To find out at which pressure the maximum zone-centre phonon frequency without LO shift of BaIBr (half-Heusler) equals 134.2 cm⁻¹ within 2.0 cm⁻¹, a series of MACE-MPA-0+D3(BJ) runs was made in MACE. Runs exist for 0, 2, 4 and 8 GPa and for no other settings.

Starting at 0 GPa, we get 89.3 cm⁻¹. At the end of the range, the first run gave a value that is too low. That leaves settings on one side only. Next is 2 GPa, which gives 102.5 cm⁻¹. The last two points, joined by a straight line, hit the target at about 6.8 GPa. At 8 GPa, the nearest setting on offer, the result is 132.8 cm⁻¹. That is within the tolerance, so the search stops here.